The question was at which pressure the lattice parameter a of Li2Se (antifluorite) reaches 5.871 Å, within 0.010 Å. I answered it with PBEsol calculations in VASP. Runs are possible at 0, 1.5, 3 and 6 GPa and at no setting in between.

At 0 GPa, the first result was 5.947 Å.

With the current value too high, and given that pressure usually shortens the lattice parameters, the sensible next step was 3 GPa. It produced 5.803 Å.

The last two runs, joined by a straight line, point to roughly 1.6 GPa. I used 1.5 GPa, the closest available, and it gave 5.870 Å.

This lands close enough to the target of 5.871 Å, and the search ended after three runs.